**Adjustment of pressure for a prescribed volume per atom of NiCuRu (Fmm2)**

Calculations with PET-OMAD-S in UPET 0.3.1 were used to determine the pressure at which the volume per atom of NiCuRu (Fmm2) reaches 11.771 Å³, within 0.030 Å³. No settings other than 0, 5, 10 and 15 GPa were considered in the calculations.

The value obtained in the first run, at 0 GPa, is 12.033 Å³. The next run used 5 GPa, which gave 11.771 Å³. This setting was chosen on the side indicated by physics, since pressure lowers the volume per atom and the preceding value was too high. The deviation from the target is within the tolerance. The search was therefore closed.